For ZrTiSn2O6 (P4/mmm), the aim is a lattice parameter a of 3.98 Å, within 0.01 Å, by adjusting the pressure. Each run is calculated with PBEsol in VASP 6.6.1. Runs could be performed at 0, 4, 8 and 12 GPa and at no other settings.

A first calculation at 4 GPa gives 4.01 Å.

The result is too high, and because pressure usually shortens the lattice parameters, the search moves to 12 GPa, where the value is 3.96 Å.

A linear estimate from the last two runs puts the target near 8.8 GPa. The closest setting available is 8 GPa, which gives 3.98 Å.

This is close enough to the target, and three runs suffice.